Finding the strain along [0001] under uniaxial stress that gives In2AsP (P3m1) a wanted minimum direct gap

Calculations with G0W0@PBE in ABINIT are used to determine the strain along [0001] under uniaxial stress at which the minimum direct gap of In2AsP (P3m1) comes to 0.59 eV, within a tolerance of 0.01 eV. The structures used here were not relaxed with the same method but had been relaxed beforehand with PBEsol. For this question we are restricted to runs at -1.5, -1, -0.5 and 0 %.

A first calculation at -1 % returns 0.66 eV. Because the value exceeds the target and one point alone does not reveal the trend, we add a run at -1.5 %, which yields 0.69 eV. If the last two results are joined by a straight line, the target falls at about +0.17 %. The closest setting on offer is 0 %, which gives 0.58 eV. That is within the tolerance around the target of 0.59 eV, which brings the search to an end.

The following table brings together all of these runs and keeps them in the order in which they were made.

| strain (%) | minimum direct gap (eV) |
|---|---|
| -1 | 0.66 |
| -1.5 | 0.69 |
| 0 | 0.58 |